The search determines the strain along [110] under uniaxial stress at which the volume per atom of Ca2SiO4 (I4/mmm) reaches 10.68 Å³ to within 0.01 Å³, using r2SCAN calculations in the unnamed plane-wave code. The computed data cover only the settings 0, +0.8, +1.6 and +2.4 %.

A first calculation at +2.4 % yields 10.74 Å³.

With the current value too high, the search moves to +0.8 %, because stretching a crystal usually gives it more volume. This setting gives 10.63 Å³.

By a straight line through the two latest runs, the target lies at about +1.53 %, so +1.6 % is next, giving 10.68 Å³.

This meets the target within the tolerance and concludes the search.